The aim is to find, among 15 films that contain oxygen, one with a minimum direct gap of 5.560 eV, within a tolerance of 0.200 eV. The calculations use PBEsol in GPAW and are done one candidate at a time. Earlier calculations provide the mean nearest-neighbour distance for all candidates. They are collected here.

| candidate | crystal structure | film | mean nearest-neighbour distance (Å) |
|---|---|---|---|
| TiSiO4(010) | Cmmm | 15.7 Å | 1.824 |
| AlPO4(100) | I-4 | 5.1 Å | 1.587 |
| TaPO5(100) | P4/nmm | 16.2 Å | 1.630 |
| CaSO4(001) | Cmcm | 3.5 Å | 1.640 |
| Cd2SnO4(010) | Pbam | 14.9 Å | 2.106 |
| MgV2O6(110) | C2/m | 13.0 Å | 1.724 |
| Al2O3(001) | C2/m | 16.4 Å | 1.781 |
| LaBiTeO2(101) | – | 8 Å, La at the surface | 2.454 |
| Ge2SnO6(001) | C2/c | 10.6 Å | 1.823 |
| GeSnO4(010) | P2_1/c | 9.8 Å | 1.889 |
| Y2SO2(11-20) | P-3m1 | 3.8 Å | 2.209 |
| SiO2(101) | rutile | 4.5 Å | 1.615 |
| MgHfTiO5(001) | C2/m | 10.1 Å | 1.923 |
| LaTaSi2O8(100) | I-4m2 | 3.4 Å | 1.735 |
| La2MgTiO6(010) | P2_1/c | 11.1 Å | 2.027 |

For films that contain oxygen, earlier results suggest that a larger mean nearest-neighbour distance usually comes with a smaller minimum direct gap, and the search follows this.

1. The search begins with MgV2O6(110), and the result is 2.241 eV.
2. Since the value falls short of the target, AlPO4(100) was taken next because of its smaller mean nearest-neighbour distance of 1.587 Å. The result is 5.436 eV.

The search therefore ends with this crystal.